**What strain along [100] under uniaxial stress brings ZrH2 (I4/mmm) to the wanted Drude plasma energy**

We look for the strain along [100] under uniaxial stress that brings the Drude plasma energy of ZrH2 (I4/mmm) to 3.678 eV, allowing a deviation of 0.007 eV. Each run uses PBEsol in the unnamed plane-wave code. The available settings are -3.6, -2.4, -1.2 and 0 %, and no other values can be run.

A first run is made at −2.4 %, and it gives 3.652 eV. The value is below the target. With only one run, the direction is not yet known, so we try 0 % as well and obtain 3.732 eV. From a straight line through the two latest points, the target should be near −1.6 %. At −1.2 %, the nearest possible setting, we get 3.682 eV. At −1.2 %, the value is 3.682 eV, which meets the target of 3.678 eV. The search took three runs.